Calculations with r2SCAN in the unnamed plane-wave code locate the biaxial strain in the (111) plane at which the minimum optical phonon frequency of AlN (zinc blende) comes to 642.30 cm⁻¹, accepting a deviation of 3.00 cm⁻¹. We compute this quantity only at -2, -1, +1 and +2 %.

We start at +2 % and obtain 624.06 cm⁻¹.

The search starts at one end of the range, where the value turns out too low. The remaining settings all lie on one side, and the run with -1 % returns 673.33 cm⁻¹.

From a linear estimate, the target lies at about +0.9 %. The nearest setting we can use is +1 %, and it yields 644.17 cm⁻¹.

This run satisfies the tolerance and completes the search.